# Target density of states near the Fermi level within films that contain nickel

This entry searches 12 films that contain nickel for a density of states near the Fermi level of 0.739 states/eV per atom. A deviation of 0.020 states/eV per atom is accepted. Each candidate is calculated in turn with PBE in CP2K. The mean nearest-neighbour distance of every candidate is known from earlier calculations. It is listed below.

| candidate | crystal structure | film | mean nearest-neighbour distance (Å) |
|---|---|---|---|
| ZnNi(110) | P4/mmm | 5.8 Å | 2.476 |
| Ni2IrRuSi4(010) | – | 12 Å, Ru at the surface | 2.320 |
| Ni2CuSi3(111) | – | 12 Å, Cu at the surface | 2.281 |
| CoNi2IrSi2Ge2(001) | – | 9 Å, Ir at the surface | 2.347 |
| Hf2NiRu(110) | Heusler | 6.8 Å | 2.704 |
| NiW2(001) | I4/mmm | 8.3 Å | 2.471 |
| Co2Ni3Pd5Ge10(100) | – | 9 Å, Co at the surface | 2.405 |
| LuAlNiRe(110) | F-43m | 4.4 Å | 2.555 |
| NiRuGe2(100) | P2_1 | 9.5 Å | 2.439 |
| ZrNiSi2(100) | Pmn2_1 | 5.8 Å | 2.451 |
| Ni2PtIrSi4(010) | – | 12 Å, Pt at the surface | 2.342 |
| NiPtGe2(100) | Pmn2_1 | 7.2 Å | 2.423 |

Among films that contain nickel, a larger mean nearest-neighbour distance mostly goes with a higher density of states near the Fermi level. This rule comes from earlier results. It is used to pick the next candidate.

The first candidate is NiPtGe2(100). Its density of states near the Fermi level comes out as 0.516 states/eV per atom. The result falls short. Next comes LuAlNiRe(110), with a larger mean nearest-neighbour distance of 2.555 Å. The calculation gives 0.951 states/eV per atom. The linear estimate from the last two results is a mean nearest-neighbour distance of roughly 2.491 Å. ZnNi(110), with 2.476 Å, is the closest of those left, and its result is 0.522 states/eV per atom. The search ends without a match. The results so far and the rule that guided the search place the wanted mean nearest-neighbour distance between 2.476 Å and 2.555 Å. No untried candidate has a mean nearest-neighbour distance in that range. The closest result was that of LuAlNiRe(110), at 0.951 states/eV per atom.